**Strain along [001] under uniaxial stress needed for a chosen density in ScInCu2O4 (C2/m)**

Question: at which strain along [001] under uniaxial stress does the density of ScInCu2O4 (C2/m) reach 5.542 g/cm³, within 0.004 g/cm³? We answer this with PBEsol calculations in VASP 6.6.1. Runs can be done at -1.5, -0.75, 0, +0.75 and +1.5 % and nowhere else. Any answer has to come from one of these settings.

At 0 %, the first calculation gives 5.521 g/cm³.

The last result is too low. The relevant physics is that stretching a crystal usually lowers its density. -1.5 % lies on the side this suggests. Its result is 5.562 g/cm³.

Drawing a straight line through the last two results gives about -0.77 %. The next run is at -0.75 %, the nearest option. The result is 5.542 g/cm³.

The result falls within the tolerance. The search is done, with three runs in total.